### A search over crystals of two elements for a chosen shear modulus

We search 16 crystals of two elements for a shear modulus of 118.52 GPa, allowing a deviation of 4.00 GPa. The calculations, one candidate at a time, use PET-OMat-S in UPET 0.3.1.

For every candidate the mean nearest-neighbour distance is known from earlier calculations, and the table below summarises these values.

| candidate | structure | mean nearest-neighbour distance (Å) |
|---|---|---|
| TiMo | Cmmm | 2.662 |
| Co6Ir | P-3m1 | 2.473 |
| HfO2 | fluorite | 2.196 |
| InN | NiAs type | 2.381 |
| AlPt | R-3m | 2.636 |
| Co4Rh | R-3m | 2.487 |
| GaSb | I-4m2 | 2.906 |
| Ti2Ta | cubic Laves | 2.794 |
| BeSe | rock salt | 2.461 |
| Mg2Ni | I4/mcm | 2.648 |
| SnC | rock salt | 2.394 |
| TaCo3 | Cu3Au type | 2.571 |
| VW3 | Cmmm | 2.677 |
| AgMo | P2_1/m | 2.663 |
| MnCo3 | C2/m | 2.472 |
| Si3N4 | I-43d | 1.755 |

Earlier results for crystals of two elements show that those with a larger mean nearest-neighbour distance mostly have a lower shear modulus, and we use this to guide the choice of candidates.

Our first choice is VW3. Its shear modulus is 110.44 GPa.

The result lies below the target. Following the rule of thumb, we pick a crystal whose mean nearest-neighbour distance is smaller, namely AlPt (2.636 Å), and obtain 35.94 GPa.

Contrary to the rule of thumb, AlPt takes us further from the target. Clearly the mean nearest-neighbour distance does not decide everything, and the search goes on. Because the value is below the target, we look for a smaller mean nearest-neighbour distance and take InN (2.381 Å). Its result is 33.95 GPa.

The result for InN moved away from the target, against the rule of thumb, so the mean nearest-neighbour distance is not all that counts. We continue the search. Since we are below the target, the next candidate should have a smaller mean nearest-neighbour distance. We choose Si3N4, whose mean nearest-neighbour distance is 1.755 Å, and get 162.34 GPa.

Because the value is above the target, we look for a larger mean nearest-neighbour distance and take HfO2 (2.196 Å). Its result is 116.30 GPa.

This crystal is therefore the one we were looking for, and the search ends here.